The biaxial strain in the (001) plane is sought at which the density of Pb2SeS (P4/nmm) comes to 8.02 g/cm³, to within 0.01 g/cm³. Runs use PBEsol with Quantum ESPRESSO. Calculations are available only at -1, -0.5, 0, +0.5 and +1 %.

Starting at 0 %, the run gives 8.07 g/cm³. The value so far is too high. Since stretching a crystal usually lowers its density, the next run uses +0.5 %, which gives 8.00 g/cm³. Between the neighbouring settings 0 % and +0.5 %, the result crosses the target of 8.02 g/cm³, but both values miss the tolerance. Closest is +0.5 %, giving 8.00 g/cm³. A straight line through the two results meets the target at roughly +0.36 %.